Tuning the mean nearest-neighbour distance of SiGe3Sn4 (P3m1) through the biaxial strain in the (0001) plane

To find the biaxial strain in the (0001) plane that gives SiGe3Sn4 (P3m1) a mean nearest-neighbour distance of 2.570 Å (within 0.001 Å), I ran tblite with GFN1-xTB at several settings. The calculations can only be done at -1.5, 0, +1.5 and +3 %, so those are the values to pick from.

First I tried 0 %. The result was 2.562 Å.

So far the value is too low. Since stretching a crystal usually moves its atoms apart, the next setting should be +1.5 %. It gives 2.570 Å. This lies within the tolerance of the target. The search took two runs.